Using PBE in the unnamed code, we seek the strain along [1-100] under uniaxial stress for which the volume per atom of LuAl3O6 (R3) comes to 9.760 Å³, allowing a tolerance of 0.006 Å³. Because the runs could be performed only at -1.6, -0.8, 0, +0.8 and +1.6 %, the search for the wanted value is restricted to these settings.

At 0 %, the initial run gives 9.819 Å³.

The value so far was too high. Because stretching a crystal usually gives it more volume, the next run used −0.8 %, which gave 9.788 Å³.

Following a linear estimate of about −1.52 % from the last two runs, we take the closest available setting, −1.6 %, which gives 9.758 Å³.

This lies within the tolerance, so the search ends here.